At which pressure does the band gap of Se (R-3) come to 1.27 eV, within 0.02 eV? I answered this with calculations using rSCAN in GPAW. The structures used here are those obtained from an earlier relaxation with HSE06+D3. Only 0, 1.5, 3 and 4.5 GPa can be used as settings.

At 0 GPa, the first calculation yields 1.74 eV.

First run: an extreme setting, and the value is too high. There is nothing further out in that direction, so the search moves the other way. 3 GPa gives 1.33 eV.

The change was in the right direction but too small. Going further, to 4.5 GPa, gives 1.28 eV.

This falls within the tolerance, which ends the search after three runs.